# Solution sheet: strain along [1-100] under uniaxial stress and the band gap of MgSiO3 (R3c)

At which strain along [1-100] under uniaxial stress does the band gap of MgSiO3 (R3c) reach 5.298 eV, within 0.007 eV? Calculations with PBE+D3(BJ) in CP2K answer this. The choice of setting is limited to -2.4, -1.6, -0.8 and 0 %.

We begin at 0 % and get 5.159 eV. Run one used an end setting and came out too low. That leaves settings on one side only. Next is -1.6 %, which gives 5.258 eV.

A straight line through the last two runs reaches the target at about -2.25 %. The nearest available setting is -2.4 %. It gives 5.296 eV. This is within the tolerance of the target value. We stop here after three runs.